The target here is a volume per atom of 8.753 Å³ for Si3SnO8 (C2/m), accepted within 0.010 Å³. Runs at different values of the pressure are calculated with WC in SIESTA until one meets it. No run can be made at settings other than 0, 3, 6 and 9 GPa.

The starting point is 0 GPa, and the result there is 8.954 Å³.

A result that is too high can be corrected with a known relation, namely that pressure lowers the volume per atom. Following it, the search continues at 3 GPa, which gives 8.850 Å³.

A linear estimate from the last two results places the target near 5.8 GPa. The next run is therefore at 6 GPa, the closest setting available, and it gives 8.752 Å³.

That is close enough to the target of 8.753 Å³, and the search stops after three runs.